# Locating the biaxial strain in the (0001) plane at which Li8VO6 (R-3) attains a prescribed mean nearest-neighbour distance

Calculations with PBEsol in VASP are used to determine the biaxial strain in the (0001) plane at which Li8VO6 (R-3) attains a mean nearest-neighbour distance of 1.932 Å, to within 0.002 Å. The search is confined to the settings 0, +0.75, +1.5 and +2.25 %, since these are the only ones at which a run can be made.

At +2.25 %, the starting point, the result is 1.938 Å. It is known that stretching a crystal usually moves its atoms apart. With the current value too high, this fixes the side on which the search must continue, and the run with +1.5 % returned 1.929 Å. The search therefore stops here. The target value 1.932 Å lies between the results for the adjacent settings +1.5 % and +2.25 %, but both miss it by more than the tolerance allows. The better of the two is +1.5 %, with 1.929 Å, while a straight line through both results meets the target at approximately +1.75 %.